Among 10 crystals that contain gallium, we look for one whose electronic permittivity comes to 4.268 within 0.200, calculating the electronic permittivity with PBE in VASP 6.6.1 for one candidate after another. Earlier calculations provide the band gap for every candidate, as collected below.

```
candidate           band gap (eV)
LuYGaN3 (Imm2)              1.180
Al3Ga3AsP5 (Pmm2)           1.423
Cs2GaAgCl6 (P-3m1)          2.362
Ga2O3 (C2/m)                1.992
AlGaCu2O4 (P2/m)            1.280
NbGaO4 (Cmmm)               1.590
Al3GaS6 (R3)                1.860
Al5GaP6 (Pmm2)              1.613
Y2AlGaO6 (R-3)              4.695
AlGaInBN4 (Pm)              1.435
```

Earlier results for crystals that contain gallium show that those with a larger band gap mostly have a lower electronic permittivity. This guides the choice among the candidates. We begin with AlGaCu2O4, for which the calculation gives 5.632. To bring the result down, a crystal with a larger band gap is chosen, namely Al3GaS6 at 1.860 eV, and it yields 8.031. The result for Al3GaS6 departs from the target, against the rule of thumb, which makes clear that the band gap is not all that counts. The search proceeds nonetheless. As the last result is too high, we move to Cs2GaAgCl6, whose band gap is larger at 2.362 eV, and obtain 2.865. A linear estimate through the last two points gives a band gap of about 2.226 eV for the target. The remaining candidate closest to this is Ga2O3, with 1.992 eV, and the calculation gives 4.184. This time the target is met: Ga2O3 gives 4.184, found after four runs.